Finding the strain along [010] under uniaxial stress that gives W2MoSi6 (Fmmm) a chosen mean nearest-neighbour distance

Our question concerns W2MoSi6 (Fmmm): which strain along [010] under uniaxial stress yields a mean nearest-neighbour distance of 2.608 Å within 0.001 Å? We proceed by running PET-OMAD-S calculations in UPET. Calculations are available only at -0.8, 0, +0.8 and +1.6 %, so the answer has to be one of these settings.

Starting at +0.8 %, we find 2.606 Å. With the value too low, the relevant fact is that stretching a crystal usually moves its atoms apart. Accordingly the next run uses +1.6 %, giving 2.608 Å. This lies within the tolerance, so 2.608 Å counts as reached after two runs in total.